Here I determine, with LDA calculations in CP2K, the biaxial strain in the (0001) plane at which InAlN2 (P3m1) has a minimum direct gap of 1.033 eV within 0.007 eV. Runs were possible only at -2, -1, 0, +1 and +2 %, so the answer is limited to these settings.

At +1 %, the first result is 1.109 eV. The result lies above the target, but the direction is not yet clear from one run, so I try 0 %. That gives 1.079 eV. From a straight line through the last two points, the target should lie at about -1.5 %. The closest setting I can use is -2 %, and it gives 0.979 eV. Drawing a straight line through the last two results, I expect the target at about -0.9 %. At -1 %, the nearest setting, I get 1.036 eV. This falls within the tolerance, so I ended the search.

The following table gives every run from the steps above, listed in the order I ran them.

```
strain (%)  minimum direct gap (eV)
1                             1.109
0                             1.079
-2                            0.979
-1                            1.036
```